At which biaxial strain in its plane does the band gap of MoTe2 (single layer) reach 1.0 eV, within 0.1 eV? Calculations with HSE06 in VASP 6.6.1 answer this. All crystal structures were first relaxed with a different method, namely PBE, and then used in these calculations. Calculations are available only at the following settings: 0, +1.5, +3 and +6 %.

We begin at 0 % and obtain 1.6 eV. A value that is too high at the very edge of the range leaves only one side to search. Of the settings on that side, +1.5 % comes next. It gives 1.4 eV. The direction was right but the distance too small. The next run, at +6 %, gives 1.0 eV. This lies within the tolerance of the target, so the search ends after three runs.